Which of the 12 crystals that contain hafnium has a density of 7.43 g/cm³, to within 0.20 g/cm³? The density is calculated for one candidate at a time with r2SCAN in VASP 6.6.1.

Each candidate's mean atomic mass has already been determined and is shown in the following table.

<table>
<tr><th>candidate</th><th>structure</th><th>mean atomic mass (u)</th></tr>
<tr><td>ZrHfTiSiSe8</td><td>I-4</td><td>81</td></tr>
<tr><td>HfMoN2O2</td><td>C2/m</td><td>56</td></tr>
<tr><td>HfRe2</td><td>P6_3/mmc</td><td>184</td></tr>
<tr><td>HfWS4</td><td>P-4m2</td><td>82</td></tr>
<tr><td>Hf7TaSi8</td><td>Pmmm</td><td>103</td></tr>
<tr><td>Sr3Hf2NbO9</td><td>P4/mmm</td><td>57</td></tr>
<tr><td>Ca2ZrHfO6</td><td>P4/mmm</td><td>45</td></tr>
<tr><td>HfTiSnN3</td><td>P3m1</td><td>65</td></tr>
<tr><td>HfNb2CrC4</td><td>R3m</td><td>58</td></tr>
<tr><td>HfTaN2</td><td>P3m1</td><td>97</td></tr>
<tr><td>HfTi2MoN4</td><td>P4mm</td><td>53</td></tr>
<tr><td>HfTiO4</td><td>R-3m</td><td>48</td></tr>
</table>

Among crystals that contain hafnium, a higher mean atomic mass has mostly gone with a higher density in earlier results. The search uses this to decide which candidate to try.

We begin with ZrHfTiSiSe8, which gives 5.99 g/cm³. Since the value is too low, HfTaN2 is tried next because of its higher mean atomic mass of 97 u. Its result is 11.62 g/cm³. Linear estimate for the mean atomic mass at the target: about 85 u. Nearest remaining candidate: HfWS4, at 82 u, giving 7.30 g/cm³. This crystal meets the target of 7.43 g/cm³, which concludes the search after three runs.